# Searching films that contain oxygen for a given electron affinity

Target: electron affinity equal to 0.986 eV within 0.100 eV, among 12 films that contain oxygen. Method PBEsol, code GPAW 26.7.0, one candidate per run. Known mean nearest-neighbour distances from earlier calculations, per candidate:

\begin{tabular}{lrrr}
\hline
candidate & crystal structure & film & mean nearest-neighbour distance (Å) \\
\hline
Ta2O5(110) & Cmmm & 11.1 Å & 1.906 \\
Sc2Si2O7(110) & C2/m & 5.1 Å & 1.714 \\
Ta2ZnO6(001) & C2 & 11.7 Å & 1.867 \\
Bi2SeO2(101) & I4/mmm & 7.4 Å & 2.309 \\
Mg2Ge3O8(100) & – & 10 Å, Mg at the surface & 1.899 \\
SrCaTi2O6(100) & I-42m & 8.1 Å & 1.984 \\
MgHfTiO5(100) & C2/m & 10.0 Å & 1.909 \\
CaO(001) & – & 14 Å, Ca at the surface & 2.356 \\
AlPO4(100) & I-4 & 7.6 Å & 1.589 \\
LuYO3(11-20) & P6\_3/mmc & 7.3 Å & 2.112 \\
SiO2(100) & rutile & 14.7 Å & 1.757 \\
LuVO4(001) & I4\_1/a & 5.5 Å & 1.794 \\
\hline
\end{tabular}

The choice is guided by earlier results for films that contain oxygen, where a larger mean nearest-neighbour distance mostly came with a smaller electron affinity.

1. SrCaTi2O6(100) first: 3.730 eV.
2. That is above target. Next is Bi2SeO2(101), with a larger mean nearest-neighbour distance of 2.309 Å. Result: 3.092 eV.
3. Since the value is too high, a larger mean nearest-neighbour distance is needed. CaO(001), with 2.356 Å, gives 1.048 eV.

That is close enough to 0.986 eV to be within the tolerance, so this crystal is the one sought.